The aim here is to find at which biaxial strain in the (001) plane the volume per atom of Mg3ZnO4 (P-43m) comes to 12.13 Å³, within 0.01 Å³. I answer this with PBE+D3(BJ) calculations in CP2K. Calculations can be carried out only at the following settings: -1.5, -1, -0.5 and 0 %.

I began at 0 % and obtained 12.20 Å³. It is known that stretching a crystal usually gives it more volume. As my value so far was too high, I moved to -0.5 %, where the calculation gave 12.16 Å³.

The last two runs, joined by a straight line, point to about -0.88 %. At -1 %, the closest available setting, I obtained 12.13 Å³. This is close enough to 12.13 Å³ to fall within the tolerance, so no further runs were needed.